## Matching a target lattice parameter a of Al3InN4 (Pm) through adjustment of the share of N replaced by C

At which share of N replaced by C does the lattice parameter a of Al3InN4 (Pm) come to 5.184 Å, within a tolerance of 0.008 Å? Calculations with r2SCAN, carried out in VASP, are used to answer this. Runs were possible at 0, 6.25, 12.5 and 25 % only, and the discussion below is confined to these settings.

Beginning at 25 %, the first run returns 5.351 Å. The value obtained at the extreme setting used first is too high. This leaves only the settings on one side to be examined, beginning with 12.5 %, for which the calculation gives 5.264 Å. A straight line through the last two results reaches the target at about 1.0 %. The nearest available setting is 0 %, which gives 5.189 Å. With this result, the target of 5.184 Å is met within the tolerance, and the search concludes after three runs.